# Screening indium-doped crystals that contain selenium by change in volume per atom

Here is the search for a change in volume per atom of 1.4 %, within 0.1 %, among 12 indium-doped crystals that contain selenium. Each candidate was calculated in turn with PBEsol in GPAW. The table below collects the distance to the site's neighbours of the candidates from earlier calculations.

| candidate | crystal structure | defect | mean distance to neighbours (Å) |
|---|---|---|---|
| Zn3CdTe2Se2 | Pm | In-doped, cell of 32 atoms | 2.80 |
| Cd3Hg2Te3Se2 | R3m | In-doped, cell of 30 atoms | 2.80 |
| GaCuSe2 | I-42d | In-doped, cell of 32 atoms | 2.59 |
| CdSnSe2 | P4/mmm | In-doped, cell of 32 atoms | 2.98 |
| Cu2HgSiSe4 | I-4 | In-doped, cell of 32 atoms | 2.58 |
| CdCu2SiSe4 | I-4 | In-doped, cell of 32 atoms | 2.65 |
| CdPb3Se4 | R-3m | In-doped, cell of 32 atoms | 2.93 |
| Sn2TeSe | R-3m | In-doped, cell of 28 atoms | 3.04 |
| GeSnTeSe | R3m | In-doped, cell of 28 atoms | 2.87 |
| ZnSe | P6_3mc | In-doped, cell of 36 atoms | 2.68 |
| Pb3SeS2 | P-3m1 | In-doped, cell of 24 atoms | 2.83 |
| Sn4Pb2Te3Se3 | P2/m | In-doped, cell of 24 atoms | 3.04 |

Among indium-doped crystals that contain selenium, a larger distance to the site's neighbours has mostly gone with a smaller change in volume per atom in earlier results. That steered which candidate I picked next.

I started with In-doped GeSnTeSe, which gave -1.0 %. To bring the value up, I chose In-doped Cu2HgSiSe4, with a smaller distance to the site's neighbours of 2.58 Å, and it gave 1.9 %. A straight line through the last two results puts the target at a distance to the site's neighbours of about 2.63 Å. Of the candidates left, In-doped CdCu2SiSe4 comes nearest (2.65 Å), and it gave 1.1 %. The last two results, joined by a straight line, point to a distance to the site's neighbours of about 2.62 Å. Among those left, In-doped GaCuSe2 is closest with 2.59 Å. Its result was 1.4 %. That matches the target of 1.4 %, so the search among the crystals ended here after four runs.